Out of 9 crystals of four elements, we want the one with a mean nearest-neighbour distance of 1.84 Å, give or take 0.02 Å. Each candidate gets its own PET-MAD-S 1.6 run in UPET 0.3.1. Here's the mean atomic mass of each candidate. That part is known already.

```
candidate           mean atomic mass (u)
ScGa2InN4 (Imma)                      44
W2SiGeO8 (C2/m)                       50
CdHgTeSe (Pmm2)                      130
HfTi2CN2 (I4/mmm)                     52
Al2In2As3P (Pm)                       67
TiAlAgRu (I-4m2)                      71
LiBe2GePb (P4/nmm)                    61
GaInAsN (Pmc2_1)                      68
Al5In2Sb6As (Cm)                      84
```

For crystals of four elements, a higher mean atomic mass mostly goes with a larger mean nearest-neighbour distance. That is what earlier results show. So it guides our choice. The first run is TiAlAgRu, and it gives 2.65 Å. The value is too high, so we move to a lower mean atomic mass. We take W2SiGeO8 (50 u) and get 1.84 Å. So this is the crystal we were looking for.